Which biaxial strain in the (010) plane gives Mg2Zn3O5 (Imm2) a band gap of 1.312 eV within 0.005 eV? Runs with PBEsol in VASP 6.6.1 answer this. The available settings are limited to 0, +1.2, +2.4 and +3.6 %.

At 0 %: 1.346 eV.
With the value from the extreme setting too high, the search moves inward to +1.2 %, which gives 1.332 eV.
By a straight line through the last two runs, the target lies at about +2.9 %. Run at +2.4 %, the nearest available: 1.311 eV.
The search is complete after three runs, as this result lies within tolerance.